**Adjustment of biaxial strain in the (001) plane to obtain a prescribed phonon-limited electron mobility at 300 K in the strained plane for Mg3BN3 (P4/mmm)**

The target is a phonon-limited electron mobility at 300 K in the strained plane of 200.55 cm²/(V s) for Mg3BN3 (P4/mmm), with an accepted deviation of 2.00 cm²/(V s). The required biaxial strain in the (001) plane is found from a series of r2SCAN calculations in VASP 6.6.1. For the mobility, the bands were fitted to HSE06 in VASP, and the electron–phonon couplings come from a GGA in Quantum ESPRESSO. The available settings are limited to -2, -1, 0 and +1 %, and no runs are possible at other values.

At 0 %, a value of 210.80 cm²/(V s) is obtained in the first run. This value is above the target. Since the direction of the required change cannot be inferred from a single run, a second run is made at -2 %, which gives 243.52 cm²/(V s).

From a linear estimate based on the last two results, the target is expected near +0.6 %. The closest setting that can be used is +1 %, where 200.06 cm²/(V s) is obtained. Since 200.06 cm²/(V s), obtained at +1 %, is within the accepted tolerance, +1 % is taken as the result of the search.